Finding a crystal with a given Debye temperature among crystals that contain tellurium

There are 8 crystals that contain tellurium to choose from. The aim is a Debye temperature of 167.6 K, within 5.0 K. Candidates are calculated one after the other with PBEsol in the unnamed plane-wave code. We begin with known results. Earlier calculations provide the volume per atom of each candidate, as listed below.

```
candidate   structure  volume per atom (Å³)
MgZn2Te2Se         Cm                27.522
Zn2Cd2TeS3        R3m                23.871
In2TeSe        P4/mmm                26.975
AlAgHg2Te4      I-42m                32.102
MgCu2GeTe4      I-42m                27.848
CaTeO4           Cmcm                15.154
Zn5Te4Se          R3m                26.778
LiTaTeO6         Imma                14.908
```

The choice is guided by a trend. For crystals that contain tellurium, those with a larger volume per atom mostly show a lower Debye temperature.

1. First, LiTaTeO6 is calculated. Its Debye temperature is 541.4 K.
2. The result lies above the target. We therefore turn to a crystal with a larger volume per atom: AlAgHg2Te4, at 32.102 Å³. Its value is 159.9 K.
3. The result lies below the target. We therefore turn to a crystal with a smaller volume per atom: MgZn2Te2Se, at 27.522 Å³. Its value is 215.7 K.
4. This is too high. The next candidate should have a larger volume per atom. We take MgCu2GeTe4, with a volume per atom of 27.848 Å³. It gives 208.1 K.

This search closes without a result after four runs. Its guiding rule and the values found so far point to a volume per atom above 27.848 Å³ and below 32.102 Å³. No candidate left untried lies in that window. The best approach was 159.9 K, for AlAgHg2Te4.